Finding a crystal with the wanted volume per atom among crystals of space group Cm

Using PET-OMat-S in UPET, we go through 11 crystals of space group Cm one by one, looking for a volume per atom of 32.56 Å³ within 0.80 Å³. The mean atomic mass of each candidate is known beforehand and is shown below.

```
candidate      mean atomic mass (u)
Si4SnC                        40.51
AlGaIn2Sb4                   101.67
GaIn3Sb2As2                  100.94
Al2Ga2As3N                    54.02
Al8Sb3As5                     59.73
Al5InAs2P4                    43.62
Si4SnC5                       29.11
Si7Ge2SnC2                    40.38
Al3Ga2In3P3N5                 45.49
FeCo3Ni                       58.27
Zn2Hg3Te4Se                  132.19
```

For crystals of space group Cm, earlier calculations suggest that the mean atomic mass and the volume per atom tend to rise together: a higher mean atomic mass mostly means a larger volume per atom. That guides which candidate to try.

1. Our first calculation is for FeCo3Ni and gives 11.01 Å³.
2. That is too low, so a crystal with a higher mean atomic mass is next: AlGaIn2Sb4, whose mean atomic mass is 101.67 u. It gives 33.24 Å³.

This is the crystal we were looking for, so the search stops here.